This section searches 9 crystals of three elements for one with a minimum direct gap of 1.7 eV to within 0.1 eV, calculating the minimum direct gap of each candidate in turn with PW91 in SIESTA. Lattice parameters and atomic positions come from an earlier relaxation with PBE.

Each candidate is listed with its mean atomic mass, which is already known.

| candidate | structure | mean atomic mass (u) |
|---|---|---|
| SrZrO3 | Pnma | 45.37 |
| CsKTe3 | Cmc2_1 | 110.96 |
| K3SbTe4 | R3c | 93.68 |
| Ga2HgS4 | I-4 | 66.90 |
| Zn2As2O7 | C2/m | 35.69 |
| HfGe3O8 | Pmmm | 43.70 |
| Ti2N2O | Cmc2_1 | 27.95 |
| LaAlO3 | I4/mcm | 42.78 |
| KAlF4 | I-4m2 | 23.68 |

Among crystals of three elements, a higher mean atomic mass mostly goes with a smaller minimum direct gap, according to earlier results. The choice of the next candidate follows this trend. Starting with Ti2N2O gives 2.1 eV. The value is above the target. The next candidate, Zn2As2O7, has a higher mean atomic mass (35.69 u) and gives 2.1 eV. Since the result exceeds the target, the search turns to LaAlO3, whose mean atomic mass is higher, at 42.78 u. Its result is 3.7 eV. The rule fails for LaAlO3, whose result is further from the target. The mean atomic mass is not all that counts. Since the result exceeds the target, the search turns to Ga2HgS4, whose mean atomic mass is higher, at 66.90 u. Its result is 1.7 eV. This meets the target within the tolerance, and the search among the crystals ends here.